Candidates from a set of 14 crystals of three elements are calculated one at a time with PET-OMat-S in UPET 0.3.1, until one shows a bulk modulus of 69 GPa within 7 GPa.

The following table gives the volume per atom of each candidate as obtained in earlier calculations.

\begin{tabular}{lrr}
\hline
candidate & structure & volume per atom (Å³) \\
\hline
AlBiS3 & P2\_1/m & 24.04 \\
CaTi2S4 & Imma & 21.49 \\
TiFe2Mo & P4/mmm & 12.88 \\
NbV2Zn & Ama2 & 14.96 \\
NbIn2Ni9 & P4/mmm & 12.76 \\
Mg7Te5Se2 & R3m & 32.27 \\
Ta3Nb3Sb2 & Pmm2 & 18.79 \\
Ti2NbRu3 & P4/mmm & 15.09 \\
Fe2Co3Ni3 & P-4m2 & 10.99 \\
NbVN2 & P3m1 & 12.18 \\
MgCoO2 & R-3m & 9.68 \\
Sr2PCl & R-3m & 30.59 \\
Fe6PtGe & P4/mmm & 12.46 \\
Ta3NiSi4 & Pm & 14.71 \\
\hline
\end{tabular}

We rely on earlier results for crystals of three elements, in which a larger volume per atom mostly accompanies a lower bulk modulus, to select among the candidates.

The search begins with Ti2NbRu3, which yields 214 GPa. To bring the value down, we select Mg7Te5Se2, whose volume per atom of 32.27 Å³ is larger, and obtain 36 GPa. The straight line through the last two results meets the target at a volume per atom of about 29.08 Å³, so Sr2PCl, with 30.59 Å³, comes next. It gives 30 GPa. The calculation for Sr2PCl runs against the rule of thumb and moves away from the target, so factors besides volume per atom play a role. We continue. To bring the value up, we select AlBiS3, whose volume per atom of 24.04 Å³ is smaller, and obtain 41 GPa. To bring the value up, we select CaTi2S4, whose volume per atom of 21.49 Å³ is smaller, and obtain 72 GPa. With this result, the search finds the crystal that matches the target of 69 GPa.